At which biaxial strain in the (001) plane does the mean nearest-neighbour distance of Pt3SiGe (Cmcm) reach 2.50 Å, within 0.01 Å? We answer this with MACE-MPA-0 calculations in MACE 0.3.16. Calculations can be done at -3, -2, -1 and 0 % only.

A first calculation at -2 % yields 2.52 Å. The current result is too high. It is known that stretching a crystal usually moves its atoms apart. This points to -3 %, which gives 2.50 Å. This is within the tolerance, so the search ends.